Which of 13 crystals of space group R3m has a Debye temperature of 662 K, within 20 K? The Debye temperature is calculated with MACE-MPA-0 in MACE 0.3.16, one candidate at a time.

The table below lists the candidates together with their mean nearest-neighbour distance, as obtained in earlier calculations.

```
candidate   mean nearest-neighbour distance (Å)
TiV2Si2C5                                 1.922
MgZnSe2                                   2.520
HfCoSi2Ge2                                2.403
HfTiWC2                                   2.164
Al6InSb5P2                                2.574
Al2CuAg                                   2.656
ZrVC2                                     1.968
TaSi7C8                                   1.917
Fe2Co2Ni                                  2.494
Hf2Ti2N3                                  2.172
AlCu2Ag                                   2.604
HfTiC                                     2.176
Ga5As4P                                   2.452
```

Among crystals of space group R3m, previous calculations indicate that a larger mean nearest-neighbour distance usually goes with a lower Debye temperature. This trend informs which candidate to examine next. The first calculation, for HfTiWC2, yields 414 K. The result falls short of the target, and the search turns to a smaller mean nearest-neighbour distance. The choice is TiV2Si2C5, at 1.922 Å, which yields 659 K. This crystal fulfils the requirement, and no further candidates need to be examined.